**Finding the biaxial strain in the (001) plane at which V2Zn2O7 (C2/m) reaches a given volume per atom**

Which biaxial strain in the (001) plane gives V2Zn2O7 (C2/m) a volume per atom of 12.545 Å³, within 0.030 Å³? Runs with HSE06 in VASP settle the question. Calculations are available only at the following settings: -4.5, -3, -1.5 and 0 %.

The run at -1.5 % comes first and gives 12.369 Å³. It is known that stretching a crystal usually gives it more volume. As the value is too low, the search moves to 0 % and obtains 12.565 Å³. The result meets the target of 12.545 Å³ within the tolerance, so no further run is needed. The search took two runs. Between the runs, an interpolated value of exactly 12.545 Å³ lies at about -0.15 %.